### Finding the share of Si replaced by Ti that gives SiO2 (P3_121) a desired lattice parameter a

At which share of Si replaced by Ti does the lattice parameter a of SiO2 (P3_121) come to 5.732 Å, within a tolerance of 0.040 Å? To answer this, a series of PBE calculations was run in Quantum ESPRESSO. Calculations are available only at 0, 33.3, 66.7 and 100 %, so the answer can be given only in terms of these settings.

The first run, at 0 %, gives 5.022 Å.

With the first run at one end of the range producing a value that was too low, only settings lying on one side were left to examine. Of these, 66.7 % came next, and the result was 5.563 Å.

A straight line through the last two runs reaches the target at about 88 %. The nearest available setting is 100 %, which gives 5.751 Å.

The result is thus within the tolerance, which concludes the search after three runs.

All of the calculations mentioned in this section are gathered in the following table, which preserves the order in which they were made.

```
share replaced (%)	a (Å)
0	5.022
66.7	5.563
100	5.751
```